Using PET-OMat-S+D3(BJ) in UPET 0.3.1, we look for the biaxial strain in the (0001) plane that brings the in-plane stress of MoSeS (P-3m1) to −1.75 GPa, within 0.40 GPa. We can run calculations at -1.6, -0.8, +0.8 and +1.6 % and at no other settings.

The first run, at +0.8 %, gives 1.90 GPa. The current value is too high. It is known that more stretching needs more tensile stress, so −1.6 % is the sensible next step. The run at −1.6 % gives −3.98 GPa. From a straight line through the last two runs, the target should lie near −0.69 %. A run at −0.8 %, the nearest setting on offer, gives −1.93 GPa. This meets the target of −1.75 GPa within the tolerance, so no further runs are needed.